The candidates are 15 crystals of four elements. The goal is an effective electron mass of 0.238 mₑ, within 0.040 mₑ. We calculate the effective electron mass of one candidate after another, with PBE in Quantum ESPRESSO.

Each candidate has a known band gap from earlier calculations. See the table.

| candidate | band gap (eV) |
|---|---|
| B3BiSbAs (P3m1) | 0.413 |
| KNa2SbBr6 (P4/m) | 0.779 |
| Zn4TeSeS2 (Cm) | 0.923 |
| KLiSO (P3m1) | 0.700 |
| YScIn2N4 (P1) | 0.747 |
| SiGeC4N8 (P-43m) | 4.401 |
| Cs2BiPO4 (C2) | 1.873 |
| AlGaN2O8 (C2) | 4.245 |
| Ba2SrTi3O9 (Pmm2) | 1.855 |
| ZrHf2SiO8 (Pmm2) | 1.699 |
| ScTa2AlO8 (Imm2) | 2.830 |
| LiTa2AgO6 (R32) | 2.093 |
| MgZn3Cd3O7 (Cm) | 0.340 |
| Be3CdSe3S (R3m) | 2.586 |
| VBi2AsO8 (I-4) | 2.450 |

For crystals of four elements, those with a larger band gap mostly have a larger effective electron mass. This guides the choice.

The calculation for Cs2BiPO4 comes first. It gives an effective electron mass of 0.993 mₑ.

Too high. Next is MgZn3Cd3O7, whose band gap is smaller (0.340 eV). The result is 0.095 mₑ.

The last two results give a straight line. The target lies at a band gap of about 0.584 eV. Of the candidates left, KLiSO is closest (0.700 eV). It gives 0.842 mₑ.

A linear estimate from the last two results gives a band gap of about 0.409 eV. The closest remaining candidate is B3BiSbAs (0.413 eV). Its result is 0.166 mₑ.

Result: no crystal found. The runs so far and the search rule place the band gap between 0.413 eV and 0.700 eV. No untried candidate lies in that range. The closest value came from B3BiSbAs, with 0.166 mₑ.